Crystals of space group C222: locating a target minimum direct gap

Among 9 crystals of space group C222, which has a minimum direct gap of 4.6 eV, within 0.1 eV? We calculate the minimum direct gap for one candidate after another with PBE in ABINIT. From earlier calculations, the candidates have the following volume per atom:

```
candidate  volume per atom (Å³)
Ti2SnO6                   21.32
Hf2GeO6                   22.17
Si2GeO6                   14.82
ZrTi3O8                   12.40
SnC2O6                    12.27
Ti2GeO6                   19.17
ZrHfTi2O8                 13.03
Ge2SnO6                   18.62
HfTi2O6                   21.57
```

Earlier results for crystals of space group C222 show that those with a larger volume per atom mostly have a larger minimum direct gap. This guides the choice of the next candidate.

1. The first run concerns SnC2O6 and gives 2.1 eV.
2. The result falls short of the target. We therefore choose Hf2GeO6, whose volume per atom is larger (22.17 Å³), and obtain 4.5 eV.

The result for Hf2GeO6, 4.5 eV, satisfies the condition. The search ends after two runs.